# Target volume per atom among crystals that contain nitrogen

The search covers 14 crystals that contain nitrogen, with a target volume per atom of 12.6 Å³ and a tolerance of 0.6 Å³. The volume per atom of one candidate at a time is calculated with PBE in VASP 6.6.1. Each candidate is listed below with its mean atomic mass, which is already known.

| candidate | structure | mean atomic mass (u) |
|---|---|---|
| AlN | Cmcm | 20.49 |
| AlGaN | P-6m2 | 36.90 |
| AlN | I4/mcm | 20.49 |
| GaIn3SbN | P4/mmm | 91.66 |
| Ge3N | R-3m | 57.97 |
| TaW2N4 | P1 | 86.38 |
| YAl5N6 | P31m | 25.65 |
| HfN | P6/mmm | 96.25 |
| GaC2N | Pmm2 | 26.94 |
| Ge3N | P-4m2 | 57.97 |
| B6N | P-1 | 11.27 |
| BiN | Cmmm | 111.49 |
| Ta2NbN3 | Immm | 82.80 |
| Mo3N | Cu3Au type | 75.46 |

In earlier results for crystals that contain nitrogen, the volume per atom is mostly larger when the mean atomic mass is higher. This relation is used to select the next candidate.

For GaIn3SbN, the first candidate, the volume per atom comes out as 25.2 Å³. Since the value exceeds the target, a crystal with a lower mean atomic mass is chosen next. This is AlN (Cmcm), at 20.49 u, which gives 8.4 Å³. A linear estimate based on the last two results points to a mean atomic mass of about 38.28 u, and AlGaN, the nearest remaining candidate at 36.90 u, yields 15.9 Å³. From a straight line through the last two results, the target corresponds to a mean atomic mass of about 29.68 u. The nearest candidate left is GaC2N, with 26.94 u. It gives 8.6 Å³. Outcome of the screening: no match. Expected range of mean atomic mass, from the results and the search rule: 26.94 u to 36.90 u. Untried candidates in that range: none. Closest computed value: 15.9 Å³, for AlGaN.